The target is a maximum zone-centre phonon frequency without LO shift of 463.0 cm⁻¹, within 20.0 cm⁻¹. The candidates are 14 crystals of space group R-3m. Each run uses PET-MAD-S 1.6+D3(BJ) in UPET on one candidate.

The mean atomic mass is known for all candidates. The table lists it.

```
candidate   mean atomic mass (u)
LiBiF4                      48.7
BaCdCl2F2                   59.8
Sb2Te3                     125.3
Sc3Al4InN8                  29.4
BaZnCl2F2                   51.9
BaHgCl2F2                   74.5
KLiSb2F12                   32.3
RbYF4                       41.7
Si3Ge3N8                    29.6
YSc2InN4                    43.7
KCoO2                       32.5
YSc2Al2N5                   30.3
K4BeAs2                     45.0
Sb2TeSe2                   105.8
```

Among crystals of space group R-3m, a higher mean atomic mass mostly goes with a lower maximum zone-centre phonon frequency without LO shift. The search uses this to pick candidates.

Candidate 1 is BaCdCl2F2, with a maximum zone-centre phonon frequency without LO shift of 329.9 cm⁻¹.

The target is higher than this. A lower mean atomic mass is needed. YSc2InN4, with 43.7 u, yields 660.8 cm⁻¹.

The straight line through the last two results points to a mean atomic mass of about 53.3 u. The next candidate is BaZnCl2F2, at 51.9 u. Its value is 441.8 cm⁻¹.

A linear estimate gives about 51.1 u for the mean atomic mass. Among the remaining crystals, LiBiF4 at 48.7 u is nearest. It gives 465.4 cm⁻¹.

The target of 463.0 cm⁻¹ is reached within the tolerance. This crystal is the answer, found after four runs.